At which biaxial strain in the (001) plane does WB4 (Immm) reach an in-plane stress of −3.022 GPa, within 0.600 GPa? We answer this with MACE-MPA-0 calculations in MACE 0.3.16. We can run at -1.5, -0.75, +0.75 and +1.5 % only.

At −1.5 %, the first result is −6.096 GPa. So far the result is too low. Given that more stretching needs more tensile stress, −0.75 % is the natural next step, and it gives −3.013 GPa. Since this falls within the tolerance, no further run is needed. Exactly −3.022 GPa should lie near −0.752 %, by interpolation between the runs.